Selecting a crystal by band gap from a set of crystals that contain selenium

Which of 13 crystals that contain selenium has a band gap of 0.439 eV, to within 0.070 eV? We calculate the band gap for one candidate at a time, using PW91 in GPAW 26.7.0. The crystal structures used here had been relaxed beforehand with another method, PBEsol.

For each candidate we already know the mean atomic mass, as shown in the following table.

| candidate | structure | mean atomic mass (u) |
|---|---|---|
| SiGeSnSe6 | P2 | 77.0 |
| GaAgTeSe | Cc | 96.0 |
| GaIn2Cu3Se3S3 | P31m | 68.6 |
| Y2AsPSe8 | I-4m2 | 76.3 |
| GeSnSe4 | P2_1/c | 84.5 |
| Cd2TeSe | P3m1 | 107.8 |
| Zn3SeS2 | R3 | 56.5 |
| Mg2Zn2TeSe3 | R3m | 68.0 |
| Mg4TeSeS2 | Pm | 46.0 |
| Sn4SeS7 | R3m | 64.9 |
| Ga2Ag2Te3Se | Fmm2 | 102.1 |
| Cd2Hg2TeSe3 | Pm | 123.8 |
| MgHgTeSe | Pmm2 | 107.9 |

For crystals that contain selenium, earlier results indicate that mean atomic mass and band gap mostly run against each other. A higher mean atomic mass tends to mean a smaller value of band gap, and we let this steer the search. We start with GaAgTeSe, for which the calculation gives 0.275 eV. Since the result is too low, we choose GeSnSe4, whose mean atomic mass of 84.5 u is lower. The calculation gives 0.000 eV. The step to GeSnSe4 went against the rule of thumb and away from the target. The mean atomic mass alone does not settle the matter, so we go on. We are below the target and therefore move to a lower mean atomic mass. For GaIn2Cu3Se3S3, at 68.6 u, we find 0.000 eV. This is too low, so we turn to a crystal with a lower mean atomic mass: Zn3SeS2, whose mean atomic mass is 56.5 u. It gives 1.823 eV. Joining the last two results by a straight line, we expect the target near a mean atomic mass of 65.7 u. The closest remaining candidate is Sn4SeS7, at 64.9 u, which yields 0.917 eV. A straight line through the last two results puts the target at a mean atomic mass of about 69.3 u. Of the candidates left, Mg2Zn2TeSe3 comes nearest with 68.0 u, and it gives 0.498 eV. With this result the search ends, since the crystal matches the target of 0.439 eV.